Progress report: searching films that contain cadmium for a chosen ionisation energy

Using r2SCAN in GPAW, we calculate the ionisation energy of 14 films that contain cadmium one at a time until we find one at 5.70 eV, within 0.03 eV.

Below are the values of band gap for all candidates, as obtained in earlier calculations.

```
candidate          crystal structure    film  band gap (eV)
Cd3TeSeS(100)                   Imm2   6.5 Å            1.6
ZnCdO2(11-20)                   P3m1   8.4 Å            1.0
CdO(110)                 zinc blende  10.8 Å            0.6
CdSnAs2(110)                   I-42d   4.3 Å            1.3
Zn2CdSeS2(100)                 I-4m2   5.9 Å            2.2
Cd2TeSe(010)                  Pmn2_1   8.9 Å            1.7
ZnCdTe2(100)                  Pmn2_1   9.0 Å            2.3
Tl2CdGeTe4(100)                I-42m   4.2 Å            0.8
CdHgSeS(11-20)                  P3m1   4.2 Å            2.1
ZnBeCdSe3(11-20)                P3m1   4.0 Å            2.9
ZnCd2TeSe2(11-20)               P3m1   4.4 Å            2.4
CsCdBr3(10-10)              P6_3/mmc   6.6 Å            3.9
CdGeP2(110)                    I-42d   6.1 Å            0.8
MgCdAsCl(11-20)                 P3m1   6.6 Å            1.0
```

Among films that contain cadmium, a larger band gap has mostly gone together with a higher ionisation energy in earlier results. That trend helps decide which candidate to try next. The search begins with CdSnAs2(110), with an ionisation energy of 5.49 eV. The target lies higher, so we went to a crystal with a larger band gap: CdHgSeS(11-20), at 2.1 eV, which gives 6.02 eV. From a linear estimate through the last two points, the target corresponds to a band gap near 1.6 eV. The closest candidate left is Cd3TeSeS(100), at 1.6 eV, which yields 5.58 eV. Drawing a straight line through the last two results, we expect the target at a band gap of roughly 1.7 eV. Cd2TeSe(010), with 1.7 eV, is the nearest remaining candidate and gives 5.72 eV. That matches the target of 5.70 eV within the tolerance, and the search ends after four runs.